Which strain along [11-20] under uniaxial stress gives Mg2Zn3SeS4 (R3m) a volume per atom of 22.25 Å³, to within 0.02 Å³? We find out by calculating with PBE in VASP. Here the calculations cover 0, +1.5, +3 and +4.5 % and no other settings.

We start at +4.5 % and get 22.34 Å³.

Right now we are too high. Here the physics helps: stretching a crystal usually gives it more volume. That points us to +1.5 %, which gives 22.12 Å³.

The linear estimate from the last two runs puts the target at about +3.3 %. So we go to +3 %, the nearest setting we have, which gives 22.24 Å³.

Close enough: the result sits within the tolerance, so the search ends here.